Searching crystals of space group P-4m2 that contain fluorine for a set density

Of 9 crystals of space group P-4m2 that contain fluorine, we looked for one with a density of 4.79 g/cm³ to within 0.20 g/cm³, calculating the density with PBE in VASP 6.6.1 for one candidate at a time.

Below is the mean atomic mass of each candidate, which was known before the search.

```
candidate   mean atomic mass (u)
Lu2SiNF2                      72
Sc2NF3                        27
Zr3Si2F                       58
Sc2H3F3                       19
Lu2YF3                        83
WCl2F4                        47
Lu3F2                        113
InH2F3                        29
La2Bi2S4OF                    86
```

Among crystals of space group P-4m2 that contain fluorine, earlier results had shown that the density was mostly higher where the mean atomic mass was higher. We used this to pick candidates. The first candidate was WCl2F4, with a density of 5.47 g/cm³. This was too high, so the next candidate had a lower mean atomic mass: InH2F3, at 29 u. It gave 5.10 g/cm³. Since the result was too high, we chose Sc2NF3, with a lower mean atomic mass of 27 u. It gave 3.83 g/cm³. The results from three runs and the search rule narrowed the mean atomic mass of the wanted crystal to between 27 u and 29 u. No untried candidate fell inside those bounds, so the search ended without a find. The closest value obtained was 5.10 g/cm³, for InH2F3.